Calculations with BLYP in VASP were made to find at which volume per atom the pressure of Bi (fcc) would come to -2.0 GPa, with a tolerance of 0.2 GPa. Only the settings 30.451, 31.835, 33.219, 34.604, 35.988, 37.371 and 38.756 Å³ were open to calculation.

At 37.371 Å³, the first calculation yielded -2.7 GPa. So far the result had been too low. It is known that a smaller volume means a higher pressure. The search therefore moved to 34.604 Å³, and this gave -0.1 GPa. A straight line through the two most recent runs met the target at roughly 36.6 Å³. Since 35.988 Å³ was the nearest available setting, it was taken next. It gave -1.5 GPa. The results for 35.988 Å³ and 37.371 Å³, two neighbouring settings, bracketed the target of -2.0 GPa without either lying within the tolerance, so no setting was found. The closest result, -1.5 GPa, came from 35.988 Å³. A linear estimate put the crossing at about 36.6 Å³.